# A target mean nearest-neighbour distance among crystals of space group P3m1

This section searches 11 crystals of space group P3m1 for a mean nearest-neighbour distance of 2.674 Å within 0.030 Å. Each candidate is calculated in turn with r2SCAN in the unnamed plane-wave code. The mean atomic mass of each candidate is already known and appears in the following table.

```
candidate   mean atomic mass (u)
TaWMoP3                    92.28
ZnHgSeS                    94.25
Hg4Te2SeS                 146.07
AlWCN                      59.21
Al5GaN6                    24.06
BeCdTeSe                   82.00
ZrSi5C6                    25.31
Mg3MnZn2O6                 29.55
Ag2RhIr                   127.72
HfNbMo2N4                  64.92
TaWMo2CN3                  76.34
```

For crystals of space group P3m1, earlier results link a higher mean atomic mass to a mostly larger mean nearest-neighbour distance, and the search relies on this link.

1. Our first calculation, for Mg3MnZn2O6, gives a mean nearest-neighbour distance of 1.980 Å.
2. Since the result is too low, the next candidate has a higher mean atomic mass. We choose Ag2RhIr (127.72 u) and obtain 2.696 Å.

This crystal is the one the search looks for, so it ends here.